At which strain along [0001] under uniaxial stress does the electronic permittivity of ScInN2 (R-3m) come to 9.24, within 0.01? This is answered with calculations in VASP, using PBE. Calculations are available only at -0.75, 0, +0.75 and +1.5 %.

The search starts at +0.75 %. The result is 9.28. The first value lies above the target. One run cannot tell which way to move. A second run at 0 % gives 9.24. The result falls inside the tolerance. The search is complete.